### Search among films with (11-20) faces that contain ruthenium for a given surface energy

Which of 9 films with (11-20) faces that contain ruthenium has a surface energy of 2.5 J/m² within 0.1 J/m²? Surface energy is calculated one candidate at a time with MACE-MPA-0 in MACE 0.3.16.

From previous calculations, the candidates have the following mean nearest-neighbour distances:

| candidate | crystal structure | film | mean nearest-neighbour distance (Å) |
|---|---|---|---|
| RhRu(11-20) | R-3m | 8.1 Å | 2.626 |
| TaRu(11-20) | R-3m | 7.3 Å | 2.623 |
| IrRu(11-20) | WC type | 6.8 Å | 2.628 |
| NiRuSi4(11-20) | R-3m | 5.8 Å | 2.338 |
| RuBiO3(11-20) | R3c | 5.8 Å | 2.022 |
| ZrRuN2(11-20) | R-3m | 4.9 Å | 2.114 |
| NiRu2(11-20) | P-3m1 | 6.6 Å | 2.519 |
| NiRu(11-20) | R-3m | 5.2 Å | 2.476 |
| PdRuSi4(11-20) | R-3m | 6.1 Å | 2.434 |

For films with (11-20) faces that contain ruthenium, earlier results link a larger mean nearest-neighbour distance mostly to a higher surface energy. The choice of candidates follows this.

For RuBiO3(11-20), the first candidate, surface energy is 0.8 J/m².

Below the target, so a larger mean nearest-neighbour distance is tried next. NiRu(11-20), at 2.476 Å, gives 2.5 J/m².

This crystal is the one looked for, and the search ends here.